CuI (zinc blende): setting band gap by pressure

This search looks for the pressure at which the band gap of CuI (zinc blende) comes to 1.049 eV, to within 0.007 eV. PBEsol calculations, run in PySCF 2.15.1. Only 0, 0.5, 1 and 2 GPa are open for calculation.

The first calculation, at 0 GPa, returns 0.991 eV. Too low on the first run, which already used an extreme setting. The search can only continue on the opposite side. 1 GPa gives 1.049 eV. Close enough to the target of 1.049 eV. Search finished.